Search over strain along [110] under uniaxial stress for a wanted volume per atom in Ge (P4_32_12)

Which strain along [110] under uniaxial stress brings the volume per atom of Ge (P4_32_12) to 22.07 Å³ within 0.01 Å³? MACE-MPA-0 runs in MACE 0.3.16 decide it. Runs are possible only at -0.75, 0, +0.75 and +1.5 %.

Start at 0 %, giving 21.95 Å³. The result so far is too low, and stretching a crystal usually gives it more volume. +0.75 % is therefore next and gives 22.01 Å³.

By a linear estimate the target lies at about +1.50 %. Next run at +1.5 %, the nearest setting: 22.07 Å³. This lies within tolerance. No further runs are needed.

Each run made so far appears below, in the order it was made.

| strain (%) | volume per atom (Å³) |
|---|---|
| 0 | 21.95 |
| 0.75 | 22.01 |
| 1.5 | 22.07 |